# The formation energy of crystals that contain cadmium and a search for a target value

This search covers 10 crystals that contain cadmium. The target formation energy is −0.675 eV/atom, with a tolerance of 0.030 eV/atom. One candidate at a time is calculated with PBE, using SIESTA.

Earlier calculations give the mean nearest-neighbour distance of each candidate. The table lists them.

```json
[
  {"candidate": "MgZn2CdO4", "structure": "P3m1", "mean nearest-neighbour distance (Å)": 2.019},
  {"candidate": "CdRh2Ge3", "structure": "Fmm2", "mean nearest-neighbour distance (Å)": 2.657},
  {"candidate": "Li2CdSnS4", "structure": "Pmn2_1", "mean nearest-neighbour distance (Å)": 2.458},
  {"candidate": "CdNiSe2", "structure": "R3m", "mean nearest-neighbour distance (Å)": 2.469},
  {"candidate": "Mg3Zn2CdTe6", "structure": "Pm", "mean nearest-neighbour distance (Å)": 2.745},
  {"candidate": "MnCdS2", "structure": "R3m", "mean nearest-neighbour distance (Å)": 2.460},
  {"candidate": "MgCdHg2Te4", "structure": "Pm", "mean nearest-neighbour distance (Å)": 2.856},
  {"candidate": "Cd3Ni", "structure": "Cu3Au type", "mean nearest-neighbour distance (Å)": 2.920},
  {"candidate": "Cd3Te2Se", "structure": "P6_3mc", "mean nearest-neighbour distance (Å)": 2.760},
  {"candidate": "ZnCd4Te3S2", "structure": "R3m", "mean nearest-neighbour distance (Å)": 2.665}
]
```

Earlier results for crystals that contain cadmium show a pattern. Those with a larger mean nearest-neighbour distance mostly have a higher formation energy. This guides our choice among them.

Li2CdSnS4 is the first candidate. It gives a formation energy of −0.901 eV/atom.

Since the result is too low, the next candidate has a larger mean nearest-neighbour distance. It is CdRh2Ge3, whose mean nearest-neighbour distance is 2.657 Å. The calculation gives −0.245 eV/atom.

A straight line through the last two results puts the target at a mean nearest-neighbour distance of about 2.527 Å. Among the remaining candidates, CdNiSe2 comes nearest, at 2.469 Å. It gives −0.222 eV/atom.

The result for CdNiSe2 is further from the target than before. This runs against the rule of thumb. Other factors besides the mean nearest-neighbour distance play a part. The search continues. Since the result is too high, the next candidate has a smaller mean nearest-neighbour distance. It is MnCdS2, whose mean nearest-neighbour distance is 2.460 Å. The calculation gives −0.655 eV/atom.

This value is close enough to −0.675 eV/atom. The search is complete after four runs.